Selecting a crystal with a set linear thermal expansion coefficient at 300 K from crystals that contain silver

Which of 12 crystals that contain silver has a linear thermal expansion coefficient at 300 K of 7.8 ×10⁻⁶/K, within 0.8 ×10⁻⁶/K? Candidates are calculated one at a time with PET-OMAD-S in UPET 0.3.1.

Earlier calculations give the bulk modulus of each candidate:

\begin{tabular}{lr}
\hline
candidate & bulk modulus (GPa) \\
\hline
AgSbTe2 (R-3m) & 53.7 \\
Mg2Ag2BiSb (P-4m2) & 58.9 \\
Y3Ag2Ir (P-3m1) & 91.5 \\
Mg4Ag4Bi3Sb (P-43m) & 55.9 \\
AgIr3 (P4/mmm) & 256.8 \\
MgAgBi (half-Heusler) & 53.0 \\
Ag3Sn (Cu3Au type) & 109.2 \\
GaAgO2 (R-3m) & 147.6 \\
Ag3Pb (Cu3Au type) & 77.1 \\
AgRu3 (P4/mmm) & 236.8 \\
AlAgSe2 (I-42d) & 59.2 \\
Ag2BrCl (P4/mmm) & 51.8 \\
\hline
\end{tabular}

Among crystals that contain silver, earlier results show that a higher bulk modulus mostly goes with a smaller linear thermal expansion coefficient at 300 K. This guides the choice of candidates. Starting with Ag2BrCl, the result is 31.4 ×10⁻⁶/K. Too high. A candidate with a higher bulk modulus is next, AgRu3 (236.8 GPa), which gives 9.8 ×10⁻⁶/K. A straight line through the last two results puts the target at a bulk modulus of about 253.9 GPa. Of the remaining candidates, AgIr3 comes nearest (256.8 GPa) and gives 7.3 ×10⁻⁶/K. This crystal is the one sought, and the search ends.